Target: a maximum atomic spin moment of 3.11 μB, within 0.10 μB. Candidates: 11 films with (110) faces that contain platinum. Method: r2SCAN in the unnamed plane-wave code, one candidate per run. The crystal structures were relaxed beforehand with PBEsol. The table lists the density of states near the Fermi level for each candidate, taken from earlier calculations.

| candidate | crystal structure | film | DOS within 0.2 eV of the Fermi level (states/eV per atom) |
|---|---|---|---|
| MnCo2Ni2CuPt2(110) | – | 8 Å, Cu at the surface | 0.7 |
| CoNiPtRu(110) | P4mm | 5.6 Å | 1.1 |
| MnCo2Ni2Pt2W(110) | – | 8 Å, W at the surface | 0.7 |
| MnFeNiPt(110) | P4mm | 11.4 Å | 0.6 |
| Ni5Pd3Pt2(110) | – | 9 Å, Pt at the surface | 1.1 |
| FeCo2Pt(110) | Pmmm | 4.2 Å | 0.8 |
| CoCuPt2(110) | Pmmm | 8.6 Å | 0.7 |
| Zn4CoNiPt2(110) | – | 9 Å, Co at the surface | 0.3 |
| Ni6PdPt(110) | – | 8 Å, Pt at the surface | 1.0 |
| MnCoNiPt(110) | – | 8 Å, Mn at the surface | 0.7 |
| MnFeCo2Ni2Pt2(110) | – | 8 Å, Fe at the surface | 0.7 |

Within films with (110) faces that contain platinum, earlier results indicate that the maximum atomic spin moment is mostly smaller where the density of states near the Fermi level is higher. This guides which candidate comes next.

For CoNiPtRu(110), the first candidate, the maximum atomic spin moment comes out as 2.10 μB. A lower density of states near the Fermi level should raise the result, so FeCo2Pt(110) (0.8 states/eV per atom) follows and gives 3.11 μB. This crystal is the one sought, and the search ends.